Using PBEsol in VASP, we look through 10 crystals of space group Cm that contain chlorine one by one for a mean nearest-neighbour distance of 2.6549 Å, within 0.0200 Å. We already have the mean atomic mass for all the candidates. It is given in the table below.

```json
[
  {"candidate": "NaLi2Sc3N3Cl3", "mean atomic mass (u)": 26.7},
  {"candidate": "Cs2Ge2Br3Cl3", "mean atomic mass (u)": 75.7},
  {"candidate": "SnPbBiSbCl2O4", "mean atomic mass (u)": 79.2},
  {"candidate": "Ba3SrMg2P3Cl3", "mean atomic mass (u)": 62.3},
  {"candidate": "Cs4Sb3Cl3", "mean atomic mass (u)": 100.3},
  {"candidate": "Bi2Sb2P3Cl3", "mean atomic mass (u)": 86.1},
  {"candidate": "In4Br2N3Cl", "mean atomic mass (u)": 69.7},
  {"candidate": "BaSr3Mg2P3Cl3", "mean atomic mass (u)": 54.0},
  {"candidate": "LiCu2Ag2Cl5", "mean atomic mass (u)": 52.7},
  {"candidate": "Ca2Fe2BrClO4", "mean atomic mass (u)": 37.1}
]
```

The choice is guided by earlier results for crystals of space group Cm that contain chlorine, in which candidates with a higher mean atomic mass mostly have a larger mean nearest-neighbour distance. A first calculation, for NaLi2Sc3N3Cl3, yields a mean nearest-neighbour distance of 2.2837 Å. The result is too low. Choosing a higher mean atomic mass, we take BaSr3Mg2P3Cl3, whose mean atomic mass is 54.0 u, and get 2.6628 Å. This crystal is the one sought, which ends the search after two runs.